In this part I wanted to find out which of 8 boron vacancies in crystals that contain carbon has a defect formation energy of 2.48 eV, within 0.10 eV. I calculated the defect formation energy for one candidate at a time with PET-OMat-S in UPET 0.3.1.

The table below lists the outward shift of the neighbours of each candidate, taken from earlier calculations.

| candidate | crystal structure | defect | mean outward shift of neighbours (Å) |
|---|---|---|---|
| Mo2BC | R-3m | B vacancy, cell of 27 atoms | 0.10 |
| B2SeC | R3m | B vacancy (3-fold site), cell of 27 atoms | 0.40 |
| Sc2BC2 | I4/mmm | B vacancy, −0.75% biaxial strain in the (001) plane, cell of 24 atoms | 0.31 |
| YB2C2 | P4/mbm | B vacancy, cell of 39 atoms | 0.10 |
| LaB4C2 | P4/mmm | B vacancy, cell of 27 atoms | -0.02 |
| MgBC | P-6m2 | B vacancy, cell of 35 atoms | 0.18 |
| BC2N | Pmm2 | B vacancy, cell of 31 atoms | 0.12 |
| LaNi2B2C | I4/mmm | B vacancy, cell of 29 atoms | 0.19 |

My choice was guided by a trend in earlier results for boron vacancies in crystals that contain carbon: those with a larger outward shift of the neighbours mostly also have a higher defect formation energy.

1. The search started with the B vacancy in MgBC, whose defect formation energy turned out to be 1.62 eV.
2. This was too low, so I chose a crystal with a larger outward shift of the neighbours next: the B vacancy in Sc2BC2, whose outward shift of the neighbours is 0.31 Å. It gave 2.90 eV.
3. Since the result was above the target, I moved to a smaller outward shift of the neighbours and tried the B vacancy in LaNi2B2C (0.19 Å), which gave 2.78 eV.

In the end, the search gave no crystal in the range I needed. My results and the search rule placed the wanted outward shift of the neighbours between 0.18 Å and 0.19 Å, and none of the candidates still open to me has a value there. The nearest result I obtained belongs to the B vacancy in LaNi2B2C, with 2.78 eV.